For TaNbAsP (Imm2), the biaxial strain in the (001) plane is sought at which the in-plane stress equals -2.9 GPa within 0.5 GPa. All runs use PBE in GPAW. The data cover the settings -1.5, -0.75, +0.75 and +1.5 % and no others.

A first calculation at -1.5 % returns -5.2 GPa. It is known that more stretching needs more tensile stress. With the current value too low, the next run uses +0.75 % and yields 2.5 GPa. Drawing a straight line through the two latest results puts the target near -0.83 %. At -0.75 %, the nearest setting, the result is -2.6 GPa. Here the result is close enough to -2.9 GPa to fall within the tolerance, which ends the search.